I looked for a shear modulus of 32 GPa, within 2 GPa, among 11 crystals that contain gallium. Each candidate was calculated in turn, using PET-OMAD-S in UPET. Earlier calculations give the volume per atom for each candidate:

```
candidate,structure,volume per atom (Å³)
Ga4SbPN2,I-42m,16.92
Ga3In2N5,R3m,13.00
Ga5Sb4P,R3m,26.73
Al3Ga3Sb2As2P2,Pm,23.79
GaPt,P2_13,14.72
Al6GaBN8,P-42m,9.95
Al2GaAs3,Cmc2_1,22.86
GaAlSb2,P3m1,28.82
Al2GaBP2N2,Pm,13.21
GaInTeS,Pmn2_1,25.28
AlGaS3,R3c,17.52
```

Among crystals that contain gallium, a larger volume per atom mostly goes with a lower shear modulus. That guides the choice here.

1. First up was AlGaS3. The result was 41 GPa.
2. Too high. Next was Al2GaAs3, with a larger volume per atom of 22.86 Å³. The result was 35 GPa.
3. The last two results, on a straight line, call for a volume per atom near 25.53 Å³. Among the remaining crystals, GaInTeS is closest with 25.28 Å³. Its result was 18 GPa.
4. A straight line through the last two results puts the target at a volume per atom of about 23.29 Å³. Of those left, Al3Ga3Sb2As2P2 comes nearest, at 23.79 Å³. It gave 33 GPa.

That matches 32 GPa within the tolerance. This is the one. It took four runs.